## A survey of crystals of three elements for a chosen transverse speed of sound

Which of 12 crystals of three elements has a transverse speed of sound of 3.547 km/s, within 0.100 km/s? To find out, the transverse speed of sound is calculated for one candidate at a time with PET-OMAD-S in UPET. Below, the candidates are listed together with their mean atomic mass, which is already known.

| candidate | structure | mean atomic mass (u) |
|---|---|---|
| In4As3N | P-43m | 87.3 |
| LiIn2Pd | Heusler | 85.8 |
| RuMoSi | half-Heusler | 75.0 |
| WPbS4 | I4_1/a | 86.5 |
| TiNbAl6 | C2/m | 37.8 |
| AlIn4Sb5 | Imm2 | 109.5 |
| NaCaP | P-62m | 31.3 |
| ScZr2B6 | R-3m | 32.5 |
| GaAl3N4 | P-4m2 | 25.8 |
| Ga6Sb5P | Cm | 88.2 |
| Ta2SiC | P4/mmm | 100.5 |
| Al2RhRu | P4/mmm | 64.5 |

Among crystals of three elements, a higher mean atomic mass has mostly gone together with a lower transverse speed of sound in earlier results, and the search uses this to decide which candidate to try.

The first candidate is WPbS4, and its transverse speed of sound comes out as 1.448 km/s. Because the last value is too low, the next candidate should have a lower mean atomic mass. TiNbAl6, at 37.8 u, is chosen and yields 4.652 km/s. Drawing a straight line through the two latest results, we expect the target near a mean atomic mass of 54.6 u. The closest remaining candidate is Al2RhRu (64.5 u), which yields 3.637 km/s. With that, the search is over, since this crystal matches the target within the tolerance after three runs.